**Picking a crystal from crystals of three elements by its transverse speed of sound**

Which of 9 crystals of three elements had a transverse speed of sound of 2.63 km/s, within 0.07 km/s? To find out, we calculated the transverse speed of sound of one candidate at a time, using PBEsol in VASP 6.6.1.

For every candidate, the mean atomic mass was known in advance. It is given in the table below.

```
candidate  structure  mean atomic mass (u)
Na2AlIn        F-43m                  46.9
Y3Zn2Tl        P-3m1                 100.3
In3SbP2        I-4m2                  88.0
K2CuBr4       P4/mmm                  65.9
Ga2AsP          P3m1                  61.3
LaNbO4          C2/c                  49.3
Zr2VB6          R-3m                  33.1
CdHg5Te6        P31m                 156.7
BaPdTe        I4_1md                 123.8
```

We used a trend seen in earlier results for crystals of three elements: those with a higher mean atomic mass mostly had a lower transverse speed of sound. This guided which candidate we picked.

The search started with K2CuBr4. The calculation gave 1.42 km/s. This was too low, so next we chose a crystal with a lower mean atomic mass: Na2AlIn, whose mean atomic mass is 46.9 u. It gave 2.23 km/s. A straight line through the last two results put the target at a mean atomic mass of about 37.5 u. Of the candidates left, Zr2VB6 came nearest (33.1 u), and it gave 6.20 km/s. After three runs, the search ended without finding the crystal. The results, together with the rule we followed, put its mean atomic mass between 33.1 u and 46.9 u. None of the remaining candidates lay in that window. The nearest value we obtained was 2.23 km/s, for Na2AlIn.